### Biaxial strain in the (001) plane as a means of setting the density of SrHfO3 (Imma)

Using SIESTA 5.4.2 with WC, we determine the biaxial strain in the (001) plane at which the density of SrHfO3 (Imma) comes to 7.725 g/cm³, allowing a tolerance of 0.030 g/cm³. Runs are limited to -3, -1.5, 0, +1.5 and +3 %, and no intermediate settings are available.

Starting at −1.5 %, we obtain 7.884 g/cm³.

So far the value is too high. It is known that stretching a crystal usually lowers its density. The search therefore moves to +1.5 %, which gives 7.571 g/cm³.

A straight line through the last two runs reaches the target at about 0.0 %. The nearest available setting is 0 %, which gives 7.723 g/cm³.

This agrees with the target of 7.725 g/cm³ within the tolerance, and the search ends after three runs.

All runs mentioned in this section appear in the table that follows, arranged in the order of their execution.

| strain (%) | density (g/cm³) |
|---|---|
| −1.5 | 7.884 |
| 1.5 | 7.571 |
| 0 | 7.723 |